Among 11 crystals of space group C2, I wanted one with a maximum zone-centre phonon frequency without LO shift of 1142.6 cm⁻¹, to within 30.0 cm⁻¹. The maximum zone-centre phonon frequency without LO shift was calculated with MACE-MPA-0 in MACE for one candidate at a time. The table below gives the mean nearest-neighbour distance of each candidate, taken from earlier calculations.

| candidate | mean nearest-neighbour distance (Å) |
|---|---|
| Ge3Se2O4 | 1.90 |
| Mg2SiSnAs4 | 2.49 |
| Zr3Hf2VN6 | 2.23 |
| Si2GeSnO8 | 1.67 |
| Si3Se2O4 | 1.78 |
| Sn3Se2O4 | 2.09 |
| Ga6AsP5 | 2.39 |
| CoNi3Pd2 | 2.56 |
| GeC3O8 | 1.41 |
| CoPd5C2 | 2.00 |
| Ti2Ta3NbC6 | 2.20 |

The choice follows a trend seen earlier among crystals of space group C2, where a larger mean nearest-neighbour distance mostly goes with a lower maximum zone-centre phonon frequency without LO shift.

The first candidate is Ge3Se2O4, and its maximum zone-centre phonon frequency without LO shift comes out as 855.4 cm⁻¹.

To bring the value up I chose Si2GeSnO8, with a smaller mean nearest-neighbour distance (1.67 Å). It gives 1042.1 cm⁻¹.

That is too low, so next is a crystal with a smaller mean nearest-neighbour distance: GeC3O8, with 1.41 Å. It gives 1145.6 cm⁻¹.

Done: GeC3O8 gives 1145.6 cm⁻¹, which is within tolerance, after three runs in total.